# A crystal with a set shear modulus among crystals that contain copper

Goal: among 8 crystals that contain copper, one with a shear modulus of 38.3 GPa, within 2.0 GPa. Candidates run one by one with EAM in LAMMPS 22 Jul 2025.

Volume per atom for each candidate, from earlier calculations:

```
candidate,volume per atom (Å³)
Co4Cu3Ag (I4/mmm),12.3
NiCu5AgPt (Pmm2),12.6
Al7Co2Ni2Cu4 (P3m1),15.1
CuPtMo2 (Pmm2),15.1
Cu6AuPt (Fm-3m),12.4
Co2NiCu2 (R3m),11.4
Co5NiCu2 (P4/mmm),11.3
Co2NiCu3 (P-3m1),11.4
```

For crystals that contain copper, earlier results link a larger volume per atom mostly to a lower shear modulus, which guides the next choice.

First candidate: Al7Co2Ni2Cu4, shear modulus 22.9 GPa. That is too low, so the next candidate has a smaller volume per atom: NiCu5AgPt, with 12.6 Å³. It gives 37.3 GPa. This crystal lies within tolerance of the target, and the search is complete.